The task is to find the biaxial strain in its plane at which WMoS4 (single layer) has a band gap of 0.9 eV. A deviation of 0.1 eV is allowed. Each run is a calculation with PBE, done in FLEUR. Only the following settings can be computed: 0, +1, +2 and +4 %.

We start at 0 %. The result is 1.7 eV. The first run used a setting at one end of the range, and its value is too high. Only settings on one side remain. The next run uses +2 %. It gives 1.3 eV. Draw a straight line through the last two results. It meets the target near +4.0 %. We run at +4 %, the closest setting. The result is 0.9 eV. That is within the tolerance, and no further run is needed.